The aim is to find the pressure that brings the lattice parameter a of ZrHfO4 (R-3m) to 3.574 Å, to within 0.002 Å. Calculations use PET-OMat-S in UPET 0.3.1. The available settings are 0, 2, 4, 6 and 8 GPa, and runs are limited to these.

At 0 GPa, the first result is 3.602 Å. Next comes 4 GPa, chosen because pressure usually shortens the lattice parameters and the value so far is too high. This run gives 3.583 Å.

From a straight line through the two latest results, the target should lie near 5.9 GPa. The closest setting, 6 GPa, gives 3.574 Å. That is close enough to the target of 3.574 Å, and the search stops here.